At what pressure does the density of CuAgSe (Cmcm) come to 10.11 g/cm³, within 0.10 g/cm³? This is answered by calculations with LDA, carried out in VASP. The data set contains runs for 0, 5, 10, 15 and 20 GPa, and for no other settings.

The first setting tried is 15 GPa, and the result is 9.82 g/cm³.

We know that pressure raises the density. With the value so far too low, the next run is placed at 20 GPa. It gives 10.07 g/cm³. This is within the tolerance, and the search ends after two runs.